Looking for a target effective electron mass among crystals of two elements

This search goes through 8 crystals of two elements to find one with an effective electron mass of 0.10 mₑ, within 0.01 mₑ. The effective electron mass is calculated for one candidate at a time, using MS2 in VASP 6.6.1.

For each candidate, the minimum direct gap is already known from earlier calculations:

| candidate | structure | minimum direct gap (eV) |
|---|---|---|
| SrTe | rock salt | 2.798 |
| CsI | CsCl type | 4.647 |
| ZnSe | R3m | 1.725 |
| ZnS | R3m | 2.587 |
| ZnTe | R3m | 1.607 |
| GaN | wurtzite | 2.070 |
| HfO2 | fluorite | 3.999 |
| CsBr | CsCl type | 5.211 |

Earlier results for crystals of two elements show that those with a larger minimum direct gap mostly have a larger effective electron mass. We use that to pick the next candidate.

The first candidate is HfO2, and its effective electron mass comes out as 0.82 mₑ. The result is above the target, so we move to a smaller minimum direct gap and try ZnTe, at 1.607 eV. It gives 0.11 mₑ. So this crystal matches within the tolerance, and the search stops here.